At which pressure would the lattice parameter c of Au2Bi (P6_3/mmc) come to 5.778 Å, within 0.001 Å? This was determined by PBE+D3 calculations in CP2K 2026.2. The set of settings at which runs could be made was restricted to 0, 0.5, 1 and 1.5 GPa.

Starting at 0 GPa, the calculated value was 5.791 Å. At this point the result was too high. It is known that pressure usually shortens the lattice parameters. The search therefore moved to 0.5 GPa, which gave 5.784 Å. Following a straight line through the last two points, the target was expected at about 0.93 GPa. The next run, at 1 GPa, gave 5.777 Å. The result lay close enough to the target of 5.778 Å, so the search stopped here.